The question is at which share of Zr replaced by Ti the lattice parameter a of ZrRe2 (P6_3/mmc) reaches 5.191 Å, within 0.005 Å. Calculations with PBEsol in the unnamed code answer it. Only the settings 0, 25, 50, 75 and 100 % are available for runs.

At 75 % the result is 5.165 Å.

The target is higher. With one run only, the way to go is unclear. The next run is at 50 %. It gives 5.193 Å.

The tolerance is met. The search is complete after two runs.

Interpolation between the runs puts exactly 5.191 Å at about 51.8 %.